We sought the biaxial strain in the (0001) plane at which the density of Cs6CuAgO2 (P-6m2) reaches 3.933 g/cm³, within 0.006 g/cm³. The density was calculated with PET-OMat-S in UPET. Only -1.5, -1, -0.5 and 0 % are available as settings for the runs.

The run at 0 % gives 3.894 g/cm³. It is known that stretching a crystal usually lowers its density. The result so far was too low, so the next setting was -0.5 %. This gave 3.933 g/cm³. This meets the target within the tolerance. The search required two runs.